### Finding the strain along [0001] under uniaxial stress that gives GaInCu2O4 (P-6m2) a chosen band gap

The aim here is a band gap of 0.280 eV for GaInCu2O4 (P-6m2), to within 0.006 eV, by adjusting the strain along [0001] under uniaxial stress. Each trial is a calculation with PBE in VASP. It helps to keep in mind that the calculations cover just -0.75, 0, +0.75 and +1.5 %, and nothing beyond these settings.

The first run, at 0 %, gives 0.315 eV.

Since the result lies above the target and one run says nothing about the trend, a second run follows at +0.75 %. The result is 0.278 eV.

The value now falls within the accepted range around the target, so the search is complete after two runs.

Between the calculated points, the exact value of 0.280 eV would fall at roughly +0.709 %.